Finding the biaxial strain in the (0001) plane that gives Ge2Sb2Te5 (P-3m1) the wanted band gap

We look for the biaxial strain in the (0001) plane that gives Ge2Sb2Te5 (P-3m1) a band gap of 0.51 eV, within 0.03 eV. Each run is an HSE06@PBE calculation in GPAW 26.7.0. The crystal structures were relaxed beforehand with another method, rVV10. Only the settings -2.4, -1.6, -0.8 and 0 % can be used for the runs.

The search starts at 0 %, with a result of 0.62 eV. Our first run took an end setting. The value came out too high. So we can only move in one direction. We try −1.6 % and get 0.58 eV. The last step went the right way, but not far enough. We go further, to −2.4 %. This gives 0.43 eV. No setting meets the tolerance. The neighbouring settings −2.4 % and −1.6 % give results on either side of 0.51 eV. The better of the two is −1.6 %, at 0.58 eV. Linear interpolation puts the target near −1.97 %.